# Finding the biaxial strain in the (0001) plane that gives AlGaO3 (R3m) the wanted in-plane stress

The question here is what biaxial strain in the (0001) plane brings the in-plane stress of AlGaO3 (R3m) to -3.148 GPa, to within 0.200 GPa. Calculations with PBE+D3(BJ) in Quantum ESPRESSO 7.5 answer it. Calculations were possible at -1, -0.5, +0.5 and +1 %, and at no other settings.

Starting point +1 %, result 1.887 GPa. The value so far is too high. Since more stretching needs more tensile stress, the next run goes to -0.5 %, which gives -1.450 GPa. Drawing a straight line through the last two results puts the target near -1.26 %. I ran the nearest setting, -1 %, and got -3.078 GPa. This one is inside the tolerance, and the search ends with three runs.

Below is the full list of runs, in the order I made them.

| strain (%) | in-plane stress (GPa) |
|---|---|
| 1 | 1.887 |
| -0.5 | -1.450 |
| -1 | -3.078 |